I want to find which of 9 crystals that contain zinc has a formation energy of -1.90 eV/atom, within 0.06 eV/atom. I calculate the formation energy one candidate at a time with PBE in VASP.

The volume per atom of each candidate is known from earlier calculations:

```
candidate            volume per atom (Å³)
ZnCu2SiO4 (P-3m1)                  11.130
Mg4Zn3O7 (Imm2)                     9.855
Zn2CdTe3 (Imm2)                    31.655
Ti4ZnCd (Cmmm)                     17.340
ZnCdBi4O12 (Pm)                    14.489
Zn3Al2GaTl3O12 (Cm)                12.413
ZnWO4 (P2/c)                       11.437
Zn5CdTeS5 (P3m1)                   22.447
Zr2Zn5Pd5 (Cm)                     16.471
```

Earlier results for crystals that contain zinc show that those with a larger volume per atom mostly have a higher formation energy. I use this to guide the choice. Starting with Zn5CdTeS5, I obtain a formation energy of -0.66 eV/atom. The result is too high. Next is Mg4Zn3O7, whose volume per atom is smaller at 9.855 Å³, and it gives -2.12 eV/atom. Drawing a straight line through the two most recent results, the target corresponds to a volume per atom of roughly 11.752 Å³. Of the candidates left, ZnWO4 (11.437 Å³) is nearest, and its result is -1.93 eV/atom. So this is the one, found after three runs.